At which biaxial strain in the (001) plane does the density of GaInO3 (Cm) reach 6.19 g/cm³, within 0.02 g/cm³? This is determined by calculations with PBEsol in VASP. No settings other than 0, +1.2, +2.4 and +3.6 % can be run.

The search begins at 0 %, which gives 6.42 g/cm³. Because stretching a crystal usually lowers its density, and the value obtained so far is too high, the search was moved to +1.2 %. This run gave 6.30 g/cm³.

A straight line through the last two runs reaches the target at about +2.3 %. The nearest available setting, +2.4 %, gives 6.19 g/cm³. This falls within the tolerance, so no further settings were tried.

The runs described above are tabulated below in order of execution.

| strain (%) | density (g/cm³) |
|---|---|
| 0 | 6.42 |
| 1.2 | 6.30 |
| 2.4 | 6.19 |